Progress on finding a wanted elastic constant C11 among crystals that contain copper

Among 13 crystals that contain copper, we look for an elastic constant C11 of 105.92 GPa within 7.00 GPa, running PBE calculations in GPAW for one candidate at a time.

Earlier calculations give the volume per atom for each candidate, as the table lists.

| candidate | volume per atom (Å³) |
|---|---|
| CdCu2Sn (P-6m2) | 19.13 |
| ZnCu (CsCl type) | 13.06 |
| YCuS2 (I-42d) | 23.47 |
| Lu3CuTe2S3 (P-62m) | 36.41 |
| InCuTe2 (P3m1) | 31.08 |
| CuRu (CsCl type) | 12.95 |
| Al2CuAgO4 (P-6m2) | 10.89 |
| YCu (CsCl type) | 21.10 |
| ZrCu2Hg (Heusler) | 16.49 |
| Cu2S (antifluorite) | 14.61 |
| Cu3Pd (Cu3Au type) | 12.95 |
| NaCuI2 (P4/mmm) | 28.48 |
| CuTe (zinc blende) | 25.62 |

Earlier results for crystals that contain copper show that those with a larger volume per atom mostly have a lower elastic constant C11, and this guides the choice. First we calculate Al2CuAgO4 and obtain 281.13 GPa. The last value lies above the target, so the next candidate needs a larger volume per atom. We choose InCuTe2 (31.08 Å³), which gives 64.58 GPa. A linear estimate from the last two results suggests a volume per atom of roughly 27.23 Å³. The closest remaining candidate is NaCuI2, with 28.48 Å³, whose calculation yielded 40.84 GPa. Against the rule of thumb, NaCuI2 takes us further from the target. The volume per atom is clearly not all that counts, and we go on. We are below the target and move to a smaller volume per atom: YCu, at 21.10 Å³, yields 110.42 GPa. This crystal meets the criterion, and the search closes.